### A crystal with the wanted effective hole mass among crystals that contain gallium

This report tracks a search among 11 crystals that contain gallium for an effective hole mass of 0.077 mₑ within 0.010 mₑ, using PBEsol in GPAW, one candidate per run. Relaxation of the structures was done earlier, with r2SCAN. Known band gap of the candidates, from earlier calculations:

| candidate | structure | band gap (eV) |
|---|---|---|
| Al2Ga3Sb5 | C2 | 0.540 |
| AlGa2In2P5 | C222 | 1.281 |
| Al2Ga4As3P3 | P1 | 1.274 |
| LiGaTe2 | I-42d | 1.690 |
| AlGa2In2P5 | C2 | 1.294 |
| Al2GaAsP2 | Imm2 | 1.387 |
| Al2GaInSb4 | P1 | 0.343 |
| YGa2InN4 | I-4 | 1.326 |
| Ga2CuAuS4 | I-4 | 0.341 |
| Al2Ga2SbAs2P | Ama2 | 0.703 |
| Al5GaAs5P | Cm | 1.320 |

Earlier results for crystals that contain gallium show that those with a larger band gap mostly have a larger effective hole mass. This guides the choice. Starting with Al5GaAs5P, we obtain an effective hole mass of 0.222 mₑ. Too high. We move to a smaller band gap and take Al2Ga4As3P3 (1.274 eV), which gives 0.241 mₑ. The result for Al2Ga4As3P3 runs against the rule of thumb, showing that band gap is not the only factor. We continue. Since the value is too high, we pick Al2Ga2SbAs2P, whose band gap is smaller at 0.703 eV. The result is 0.171 mₑ. Above target. The next candidate, Al2Ga3Sb5, has a smaller band gap of 0.540 eV and gives 0.082 mₑ. This crystal is therefore the one looked for. Search complete after four runs.